### Finding the biaxial strain in the (0001) plane for a target volume per atom in GdYP2 (R-3m)

For GdYP2 (R-3m), the biaxial strain in the (0001) plane is varied until the volume per atom reaches 21.973 Å³, within 0.060 Å³. Each value comes from PBEsol in VASP. Runs are only possible at the settings -2.4, -1.2, 0, +1.2 and +2.4 %.

We start at 0 % and obtain 22.287 Å³. So far the result is too high. It is known that stretching a crystal usually gives it more volume, so −1.2 % is the next setting to try. It gives 21.968 Å³. This meets the target of 21.973 Å³ within tolerance, and the search ends after two runs in total. Between the runs, exactly 21.973 Å³ corresponds to about −1.18 %.